For Ca2Sn3Pb3 (P-4m2), we need the biaxial strain in the (001) plane at which its density comes to 7.981 g/cm³ within 0.009 g/cm³. We find it with PBEsol runs in VASP 6.6.1. Only the settings -1.5, -0.75, 0, +0.75 and +1.5 % are available for runs.

First, at 0 %: 8.029 g/cm³. Next comes +0.75 %, chosen because stretching a crystal usually lowers its density and the value so far is too high. This run gives 7.979 g/cm³. Since this falls within the tolerance, no further run is needed.